Calculations with PBEsol in GPAW were used to determine at which pressure the lattice parameter b of Si3GeC2 (Cm) came to 2.87 Å, within 0.01 Å. Runs could be performed only at 0, 3, 6 and 9 GPa.

The first run, at 9 GPa, gave 2.84 Å.

Because pressure usually shortens the lattice parameters, and the value obtained so far was too low, the appropriate next setting was 3 GPa. It gave 2.89 Å.

Drawing a straight line through the last two results placed the target near 5.4 GPa. The closest setting available was 6 GPa, and it gave 2.87 Å.

This met the target within the tolerance, which concluded the search.

All runs described above are listed below in the order in which they were carried out.

```
pressure (GPa)  b (Å)
9                2.84
3                2.89
6                2.87
```